Matching a target volume per atom within crystals of four elements

This brief looks among 11 crystals of four elements for one with a volume per atom of 24.913 Å³, with a tolerance of 0.500 Å³. Runs use PBEsol in GPAW, one candidate at a time.

The table shows the mean atomic mass, which is known for all candidates.

| candidate | structure | mean atomic mass (u) |
|---|---|---|
| HfTiS2O2 | Cmmm | 54 |
| TaNb2AsO10 | Pm | 43 |
| LiAg3Sn2H4 | C2 | 57 |
| Sr3Zr3Co2Ni2 | Cm | 77 |
| BaSrHgBi2 | Ima2 | 169 |
| LiCuRhBi | F-43m | 96 |
| Ge2SnPb3C2 | Pmm2 | 114 |
| BaAlAuH6 | F-43m | 41 |
| AlAu2BSe4 | I-4 | 93 |
| Ti3Al6Ni2W | P2/m | 51 |
| AlTlCO | P6_3mc | 65 |

Among crystals of four elements, a higher mean atomic mass has mostly gone with a larger volume per atom in earlier results. This guides which candidate I try next. Starting with LiAg3Sn2H4, I obtain 14.117 Å³. The result is below the target. Next is Ge2SnPb3C2, whose mean atomic mass is higher at 114 u. It gives 23.728 Å³. Since the value falls short, I move to a higher mean atomic mass and choose BaSrHgBi2 (169 u). The result is 36.866 Å³. After three runs, I find no untried candidate with a mean atomic mass between 114 u and 169 u, which is the range where the results so far and the search rule place the wanted crystal. The closest result was that of Ge2SnPb3C2, at 23.728 Å³.